Using PBEsol in the unnamed code, we calculate the density of 11 crystals of space group Cmce one by one until we find a value within 0.30 g/cm³ of 6.47 g/cm³. The table below gives the known mean atomic mass of each candidate.

```
candidate  mean atomic mass (u)
Cl                           35
Mg                           24
Co                           59
Sn                          119
Cu                           64
H                             1
Os                          190
Sb                          122
Tl                          204
CoSn3                       104
Mn                           55
```

For crystals of space group Cmce, previous results indicate that the density mostly rises with the mean atomic mass: a higher mean atomic mass tends to mean a higher density. The choice of candidate follows this trend.

Starting with Tl, we obtain 10.37 g/cm³. To bring the value down toward the target, we try a lower mean atomic mass. Sb, at 122 u, gives 6.81 g/cm³. According to a straight line through the two most recent results, the target corresponds to a mean atomic mass of about 114 u. The candidate closest to this value is Sn, with 119 u, and it produces 6.32 g/cm³. This crystal falls within the tolerance of the target, so the search ends with it.